Target formation energy: a search through crystals that contain silicon

Of 9 crystals that contain silicon, one was sought with a formation energy of -0.4241 eV/atom, within 0.0400 eV/atom. The formation energy was calculated candidate by candidate, using PBEsol in GPAW 26.7.0.

Known from previous calculations, the volume per atom of the candidates was as follows.

| candidate | volume per atom (Å³) |
|---|---|
| HfTi2VSi8 (Pm) | 14.2 |
| Pt2Si (P-62m) | 14.4 |
| Ta2Si (CdI2 type) | 17.2 |
| Si3Ge3PbC (Cm) | 19.8 |
| NbMoSi4 (Cmmm) | 13.9 |
| SiGe4C (Cm) | 18.9 |
| TaNbSi2 (R-3m) | 16.6 |
| ZrNbSi2O8 (I-4m2) | 10.7 |
| Si5Sn (Imm2) | 22.1 |

Among crystals that contain silicon, a larger volume per atom had mostly gone with a higher formation energy in earlier results. The search was steered by this.

A first calculation on SiGe4C gave a formation energy of 0.3706 eV/atom. The last result was above the target. Next was TaNbSi2, chosen for its smaller volume per atom of 16.6 Å³, and it gave -0.1646 eV/atom. A straight line through the last two results put the target at a volume per atom of about 15.5 Å³. Of those left, Pt2Si came nearest (14.4 Å³) and gave -0.6559 eV/atom. Stopped the search after three runs. The results and the search rule placed the volume per atom of the wanted crystal between 14.4 Å³ and 16.6 Å³. No remaining candidate had a volume per atom in that range. The closest was Pt2Si, with -0.6559 eV/atom.